This memo reports a search for the biaxial strain in the (001) plane at which Na3Ag3I2O2 (P-4m2) has a volume per atom of 20.96 Å³, to within 0.04 Å³. All runs use MACE-MPA-0 in MACE 0.3.16. Only the following settings can be checked: -2, -1, 0, +1 and +2 %.

Run 1 was made at +1 % and gave 20.74 Å³.

Current result: too low. It is known that stretching a crystal usually gives it more volume. That points to +2 %, which gives 20.96 Å³.

Since this is within tolerance, the search ends after two runs.